Calculations with MACE-MPA-0 in MACE are used to search 14 crystals that contain indium for a maximum zone-centre phonon frequency without LO shift of 318.91 cm⁻¹, within 30.00 cm⁻¹. One candidate is calculated at a time.

For each candidate, the volume per atom is already known from previous calculations and is listed below.

| candidate | structure | volume per atom (Å³) |
|---|---|---|
| ScInN2 | Pmm2 | 12.2 |
| In4Si3O12 | I-43d | 13.0 |
| Hf2InN | P6_3/mmc | 16.8 |
| Ta2InCuO6 | R32 | 12.6 |
| AlInO3 | Cm | 11.7 |
| In5Sn | R32 | 27.4 |
| GaIn3Sb3P | Pmm2 | 31.9 |
| InNiSn | I4/mmm | 20.1 |
| InSn3 | Cu3Au type | 27.5 |
| InBSbP | R3m | 22.3 |
| La2ScInO6 | P4/mmm | 14.0 |
| SrInSn | P6_3/mmc | 31.3 |
| Y2ScInO6 | R3 | 13.7 |
| MgIn2 | I4/mmm | 24.7 |

Previous results for crystals that contain indium suggest that a larger volume per atom is mostly accompanied by a lower maximum zone-centre phonon frequency without LO shift. The next candidate is chosen on this basis.

Starting with InBSbP, the calculation yields a maximum zone-centre phonon frequency without LO shift of 519.66 cm⁻¹. To lower the result, the next crystal has a larger volume per atom: InSn3, at 27.5 Å³. Its calculation gives 96.92 cm⁻¹. A straight line through the last two results puts the target at a volume per atom of about 24.8 Å³. Of the remaining candidates, MgIn2 comes nearest (24.7 Å³), and it gives 172.60 cm⁻¹. After three runs, no untried candidate lies within the expected range of volume per atom, which runs from 22.3 Å³ to 24.7 Å³. The nearest value recorded was 172.60 cm⁻¹, for MgIn2. The search therefore ends here without a result.